**Screening crystals that contain aluminium for a chosen value of maximum zone-centre phonon frequency without LO shift**

The question is which of 10 crystals that contain aluminium reaches a maximum zone-centre phonon frequency without LO shift of 538 cm⁻¹ within 20 cm⁻¹. Each candidate gets its own PBEsol calculation in VASP 6.6.1. The candidates and their mean atomic masses, which are already known:

\begin{tabular}{lrr}
\hline
candidate & structure & mean atomic mass (u) \\
\hline
AlAuS2 & R-3m & 72.0 \\
AlGa3Sb4 & P3m1 & 90.4 \\
AlGaO3 & R-3 & 28.9 \\
CaAlCuSb2 & P3m1 & 74.8 \\
AlIn2AsN2 & Imm2 & 59.9 \\
Al3GaAs2N2 & P-4m2 & 41.1 \\
Al2PN & P-4m2 & 24.7 \\
AlGa3P4 & Amm2 & 45.0 \\
TiAlCoPt & P4mm & 82.2 \\
ScAl2BiO6 & I-42m & 40.4 \\
\hline
\end{tabular}

Among crystals that contain aluminium, a higher mean atomic mass has mostly gone with a lower maximum zone-centre phonon frequency without LO shift in earlier results, so I let that guide which candidate to try. My first calculation is for AlGa3Sb4. The result is 319 cm⁻¹. That is too low, so I take a crystal with a lower mean atomic mass: AlGa3P4, with 45.0 u. It gives 438 cm⁻¹. The result is too low. Next is AlGaO3, whose mean atomic mass is lower at 28.9 u, and it gives 703 cm⁻¹. Going by a straight line through the last two results, the target lies near a mean atomic mass of 38.9 u. The closest remaining candidate is ScAl2BiO6, at 40.4 u, which gives 764 cm⁻¹. Against the rule of thumb, ScAl2BiO6 takes the value further from the target. So the mean atomic mass is not the only factor, and the search continues. To bring the value down I go to a higher mean atomic mass: Al3GaAs2N2 at 41.1 u gives 540 cm⁻¹. The result is close enough to 538 cm⁻¹, which makes this the crystal I was after.